The aim here is to find the biaxial strain in the (110) plane at which HfSiO4 (I4_1/amd) has a mean nearest-neighbour distance of 1.7071 Å, to within 0.0008 Å. The runs were done with PBEsol in the unnamed plane-wave code. Calculations are available only at the following settings: -2, -1, 0, +1 and +2 %.

Starting from 0 %, the first result is 1.7107 Å.

The value so far is too high. Since stretching a crystal usually moves its atoms apart, the next setting to try is -1 %, which gives 1.7066 Å.

The search is finished: the result lies within the tolerance, reached in two runs.

An interpolation between the runs puts the point where the value equals 1.7071 Å at about -0.88 %.